### Choosing the share of S replaced by Te that gives S (P3_121) a target mean nearest-neighbour distance

The share of S replaced by Te is varied until the mean nearest-neighbour distance of S (P3_121) lies within 0.040 Å of 2.093 Å. The mean nearest-neighbour distance is obtained with PBE+D3(BJ) in GPAW. Only the settings 0, 33.3, 66.7 and 100 % are available for calculation.

Run 1 is at 66.7 % and gives 2.560 Å. Too high a value results. A second run at 33.3 % is made to find the direction and gives 2.249 Å. The change was in the right direction but too small. A run further on, at 0 %, gives 2.087 Å. The target is met within the tolerance. The search ends with this run.